Electron affinity across films that contain nitrogen and the search for a target value

We want to find, among 10 films that contain nitrogen, one with an electron affinity of 3.07 eV, give or take 0.07 eV. I calculate the electron affinity with PBE+D3(BJ) in VASP for one candidate after the other. Before these calculations, the structures had been relaxed with PBE. We already have the band gap of each candidate from earlier calculations. I have listed them here:

| candidate | crystal structure | film | band gap (eV) |
|---|---|---|---|
| Al3PN2(110) | Cmc2_1 | 15.1 Å | 2.36 |
| InAlN2(100) | Pna2_1 | 14.4 Å | 0.92 |
| GaN(10-10) | wurtzite | 11.2 Å | 1.46 |
| Al2InP2N(010) | – | 12 Å, N at the surface | 0.54 |
| InN(11-20) | wurtzite | 7.2 Å | 0.52 |
| AlGaPN(11-20) | R3m | 8.7 Å | 0.27 |
| AlN(10-10) | wurtzite | 8.1 Å | 2.52 |
| GaAlN2(010) | Cm | 7.9 Å | 2.07 |
| Ge3N4(0001) | P6_3/m | 7.8 Å | 0.72 |
| Ge2N2O(010) | Cmc2_1 | 11.7 Å | 1.63 |

Earlier results for films that contain nitrogen show that those with a larger band gap mostly have a smaller electron affinity, so I used that to guide the choice.

The first candidate was GaN(10-10), with an electron affinity of 4.22 eV. The result lies above the target. The next candidate was AlN(10-10), with a larger band gap of 2.52 eV, and it gave 3.10 eV. That matches the target of 3.07 eV within the tolerance, so this is the crystal I was looking for. It took two runs to find it.